NaSbF6 (Fm-3m): setting the density by pressure

At which pressure does NaSbF6 (Fm-3m) reach a density of 3.156 g/cm³, to within 0.030 g/cm³? This is settled by PET-OMAD-S calculations run in UPET 0.3.1. Available settings for the runs: 0, 1.5, 3 and 6 GPa, and no others.

Run 1, at 6 GPa, comes out at 3.359 g/cm³. With the value too high and the fact that pressure raises the density, 3 GPa is the next setting to run. It yields 3.163 g/cm³. The result at 3 GPa, 3.163 g/cm³, lies within the tolerance, so the search stops here after two runs.